Reaching a chosen band gap in Ba2SnO4 (I4/mmm) by adjusting biaxial strain in the (110) plane

Calculations with PBEsol in VASP 6.6.1 are used to determine the biaxial strain in the (110) plane at which the band gap of Ba2SnO4 (I4/mmm) comes to 3.02 eV, within a tolerance of 0.03 eV. Runs can be made at -3, -1.5, 0, +1.5 and +3 %, but not at values in between or beyond these.

The search opens with a run at 0 %, and the result is 2.76 eV.
The value so far lies below the target. Since one run cannot show the direction to go, we try +1.5 % next and obtain 2.63 eV.
The linear estimate based on the two most recent runs is about -3.0 %. Since -3 % is the nearest setting available, we calculate there and find 3.00 eV.
Since this is within the tolerance, no further runs are needed, and the search ends after three runs.